**Screening of crystals that contain gallium by band gap**

Among 13 crystals that contain gallium, a crystal with a band gap within 0.10 eV of 0.98 eV is sought. Each candidate is calculated in turn with TASK, using VASP. The geometries were taken from an earlier relaxation with r2SCAN. Each candidate's mean atomic mass is known beforehand and is given here.

| candidate | mean atomic mass (u) |
|---|---|
| ScAlGa2O6 (R3) | 30.7 |
| NbGaO4 (I-4m2) | 37.8 |
| GaFe2Pt (F-43m) | 94.1 |
| InGaZnO4 (Imma) | 44.8 |
| ZnAlGaO4 (R3m) | 32.3 |
| GaInS3 (Cc) | 56.1 |
| Ga2InP3 (Imm2) | 57.9 |
| GaSb (zinc blende) | 95.7 |
| GaIn3S6 (P1) | 60.7 |
| Ga7As3P4 (R3m) | 59.8 |
| AlGa4In3N8 (Pm) | 47.6 |
| ZnGaCuSe3 (Cm) | 72.6 |
| AlGaFe2Co4 (P4/mmm) | 55.5 |

Earlier results for crystals that contain gallium show that those with a higher mean atomic mass mostly have a smaller band gap. This trend guides the choice of candidates.

A first calculation for InGaZnO4 gives 3.31 eV. This is too high, so a crystal with a higher mean atomic mass is next: ZnGaCuSe3, with a mean atomic mass of 72.6 u. It gives 0.96 eV. The crystal matches the target value 0.98 eV within the tolerance, which ends the search.